Among 11 crystals that contain phosphorus, we want one with a volume per atom of 35.38 Å³, give or take 0.90 Å³. The calculations use PBE in the unnamed plane-wave code and treat one candidate per run.

For every candidate, the mean atomic mass is known beforehand and given below.

```
candidate     structure  mean atomic mass (u)
Mo3P5             Pm-3m                  55.3
GeBP2          P6_3/mmc                  36.3
ZrP2             P6/mmm                  51.1
Cd2P       antifluorite                  85.3
Be2P              P-6m2                  16.3
B5P                P4mm                  14.2
Sr2P             rutile                  68.7
AlInAsP3         P4/mmm                  51.6
Al3P5             Pm-3m                  29.5
CsNaP2           P4/mmm                  54.5
In3P               R-3m                  93.9
```

Among crystals that contain phosphorus, a higher mean atomic mass has mostly gone with a larger volume per atom in earlier results, and the search uses this to choose the next candidate.

1. For the first candidate, Al3P5, the calculation gives 16.07 Å³.
2. That is too low, so the next candidate has a higher mean atomic mass: Cd2P, with 85.3 u. It gives 23.55 Å³.
3. Too low, so we choose a higher mean atomic mass. The next candidate is In3P (93.9 u), which gives 35.67 Å³.

Since this matches 35.38 Å³ within the tolerance, the search ends with this crystal.